How share of Sb replaced by Bi controls the density of Ca4Sb2O (I4/mmm)

The task: find the share of Sb replaced by Bi at which the density of Ca4Sb2O (I4/mmm) comes to 3.97 g/cm³, within 0.07 g/cm³. The runs use SevenNet-0 in SevenNet. Each run must use one of the listed settings. These are 0, 25, 50, 75 and 100 %.

The search begins at 75 %, with a result of 4.86 g/cm³. That is too high. One run does not show which way to go. So a second run follows at 100 %. It gives 5.18 g/cm³. By a straight line through the last two points, the target lies at about 5 %. The run at 0 %, the nearest setting, gives 3.83 g/cm³. Between 0 % and 75 % the target is crossed. So the next run is at 50 %. It gives 4.53 g/cm³. One side of the target is at 0 %, the other at 50 %. The run at 25 %, between them, gives 4.18 g/cm³. The search ends without a match. Settings 0 % and 25 % are neighbours, and 3.97 g/cm³ falls between their results. Both miss the tolerance. Of the two, 0 % comes closest at 3.83 g/cm³. Linear interpolation puts the target near 10 %.